To find the biaxial strain in its plane that brings the effective electron mass of W2MoS6 (single layer) to 0.388 mₑ, within a tolerance of 0.007 mₑ, a sequence of PBE calculations was run with CP2K 2026.2. Only the settings -1, -0.5, 0, +0.5 and +1 % are accessible to the calculations, which restricts the comparison to these points.

A calculation at 0 % provides the starting value of 0.372 mₑ. Being too low, the value calls for a second run to find the direction, and at +0.5 % this yields 0.357 mₑ. A straight line through the last two runs reaches the target at about -0.53 %, and the nearest available setting, -0.5 %, gives 0.407 mₑ. Although the neighbouring settings -0.5 % and 0 % bracket the target of 0.388 mₑ, neither result lies within the tolerance, so no setting meets the requirement. Of the two, 0 % comes closest with 0.372 mₑ, and linear interpolation places the target at about -0.23 %.